Among crystals that contain aluminium: which crystal has the band gap we need

We have 8 crystals that contain aluminium to choose from. We want one with a band gap of 1.7 eV, give or take 0.1 eV. Each candidate is calculated in turn with PBEsol in FLEUR. The geometry of each crystal was relaxed earlier, using PBE.

Here is the mean atomic mass of each candidate. These values are already known.

```
candidate	structure	mean atomic mass (u)
InAlN2	Pmn2_1	42
Al5Ga3N8	P-4	29
TaAlSiC	R3m	62
AlN	zinc blende	20
AlGaIn2N4	Cm	48
Al2NiRu	P4/mmm	53
Al2SnPbO6	Imm2	48
AlWN2	Imm2	60
```

Earlier results for crystals that contain aluminium link the two properties the opposite way: a higher mean atomic mass mostly comes with a smaller band gap. This holds for crystals that contain aluminium, and we use it to guide the choice.

First up is Al2NiRu, with a band gap of 0.0 eV. That is too low. So next we pick a crystal with a lower mean atomic mass: Al5Ga3N8, at 29 u. It gives 3.0 eV. From the last two results, a straight line points to a mean atomic mass of roughly 39 u. We take InAlN2, with 42 u, as the closest. It gives 0.9 eV. After three runs, the search stops here without a match. The results so far, read together with the rule that guided the search, put the wanted mean atomic mass between 29 u and 42 u. None of the untried candidates falls in that range. The closest result was for InAlN2, at 0.9 eV.